Which of 13 crystals that contain tin has a minimum direct gap of 1.41 eV, within 0.10 eV? Candidates were calculated one after another with r2SCAN in GPAW 26.7.0.

The table below lists the known mean atomic mass of each candidate.

| candidate | structure | mean atomic mass (u) |
|---|---|---|
| Ti2SnPb3O9 | Cm | 65 |
| CsKSnH6O6 | R3 | 26 |
| Mg3ZnSi2Sn2O12 | P1 | 31 |
| CdSnO2 | P2_1/m | 66 |
| Ge3SnO8 | P2/m | 39 |
| ZrSnO3 | cubic perovskite | 52 |
| CdSnTe2 | R3m | 122 |
| Ba3ZrSn2O9 | Cmmm | 59 |
| SiSn2 | Imm2 | 89 |
| WSnO4 | Pnna | 61 |
| WSn2 | P6_222 | 140 |
| SnSiO4 | P321 | 35 |
| Ti2SnPb3O9 | Pm | 65 |

Guided by earlier results for crystals that contain tin, candidates were chosen on the basis that a higher mean atomic mass mostly goes with a smaller minimum direct gap among them. With Ba3ZrSn2O9 as the first candidate, the minimum direct gap is 3.20 eV. With the value above the target, we turned to CdSnTe2, whose mean atomic mass is higher at 122 u, giving 1.32 eV. This crystal is therefore the one sought, and the search ended after two runs.